The task is to find the strain along [001] under uniaxial stress at which the volume per atom of PbTiO3 (P4mm) reaches 14.359 Å³, within 0.020 Å³. We answer it with SevenNet-l3i5 calculations in SevenNet. Calculations are available only at 0, +1.2, +2.4 and +3.6 %, so the answer has to be chosen from among these settings.

At +3.6 %, the first run gives a value of 14.482 Å³.

We know that stretching a crystal usually gives it more volume. With the value so far too high, this tells us to continue with +1.2 %, and that run yields 14.255 Å³.

Taking the last two runs as points on a straight line puts the target at roughly +2.3 %. Running at +2.4 %, as near to that as the settings allow, gives 14.368 Å³.

This is within the tolerance, so the search ends here after three runs.